## Finding a target net spin moment per atom within films with (11-20) faces that contain nitrogen

We search 12 films with (11-20) faces that contain nitrogen for one with a net spin moment per atom of 0.068 μB to within 0.010 μB. Candidates are calculated one after another using PBEsol in VASP 6.6.1.

The density of states near the Fermi level of each candidate is known from earlier calculations and is listed in the following table.

| candidate | crystal structure | film | DOS within 0.2 eV of the Fermi level (states/eV per atom) |
|---|---|---|---|
| HfTiN2(11-20) | P-6m2 | 7.4 Å | 0.475 |
| Ta3V2N5(11-20) | – | 7 Å, V at the surface | 0.375 |
| NbVN2(11-20) | P-6m2 | 7.1 Å | 0.425 |
| TaVN2(11-20) | P-6m2 | 5.7 Å | 0.526 |
| TiN(11-20) | WC type | 5.7 Å | 0.642 |
| Ti4AlCoN2(11-20) | P-6m2 | 5.9 Å | 0.714 |
| Ta2VN3(11-20) | – | 9 Å, V at the surface | 0.349 |
| Na2MnN2(11-20) | P-3m1 | 7.4 Å | 0.332 |
| TiCrCN(11-20) | R3m | 8.9 Å | 0.558 |
| Ti3Cr2N5(11-20) | – | 7 Å, Cr at the surface | 0.483 |
| MgMnMo2N4(11-20) | P-3m1 | 4.3 Å | 0.565 |
| CrMo3C2N2(11-20) | P-3m1 | 4.2 Å | 0.725 |

Earlier results for films with (11-20) faces that contain nitrogen show that those with a higher density of states near the Fermi level mostly have a smaller net spin moment per atom. This tendency guides the choice among the candidates.

The search begins with TiCrCN(11-20). Its net spin moment per atom is 0.100 μB. The result lies above the target. Moving to a higher density of states near the Fermi level, we calculate MgMnMo2N4(11-20) (density of states near the Fermi level 0.565 states/eV per atom) and find 0.190 μB. Contrary to the rule of thumb, MgMnMo2N4(11-20) takes the result further from the target. The density of states near the Fermi level evidently does not decide alone, and we continue. With the result above the target, we continue with CrMo3C2N2(11-20), whose density of states near the Fermi level is higher at 0.725 states/eV per atom. It gives 0.073 μB. This value agrees with the target of 0.068 μB within the tolerance, so this crystal is the one looked for.